We search 10 crystals of three elements for a longitudinal speed of sound of 5.47 km/s, allowing 0.10 km/s. One candidate at a time is calculated with PBEsol in VASP. Earlier calculations give the volume per atom of each candidate:

```
candidate,volume per atom (Å³)
RbK3F4 (Pm-3m),19.7
TaCo2Mo (Cmmm),13.0
ZnCdSe4 (P2_1/c),22.1
CuAsN2 (I-42d),11.1
BaCd2As2 (P-3m1),26.9
K3TaO8 (I-42m),15.0
Ni2SeS (R-3m),13.6
Sc2CS (P3m1),19.5
TiSi3C4 (P-4m2),11.0
Ba4Se3O (Pm-3m),32.3
```

Among crystals of three elements, a larger volume per atom mostly goes with a lower longitudinal speed of sound, as earlier results show. The search uses this to pick candidates. For the first candidate, ZnCdSe4, the result is 3.94 km/s. The value falls short of the target. A crystal with a smaller volume per atom is next, K3TaO8 with 15.0 Å³, and it gives 3.77 km/s. The result for K3TaO8 moved away from the target, against the rule of thumb. So the volume per atom is not all that counts, and the search goes on. As the result falls short of the target, the search moves to a smaller volume per atom. The next candidate, TiSi3C4 (11.0 Å³), yields 9.85 km/s. From a straight line through the two latest results, the target lies at a volume per atom of roughly 13.9 Å³. We take Ni2SeS, with 13.6 Å³, and obtain 5.41 km/s. After four runs, Ni2SeS gives 5.41 km/s and meets the target.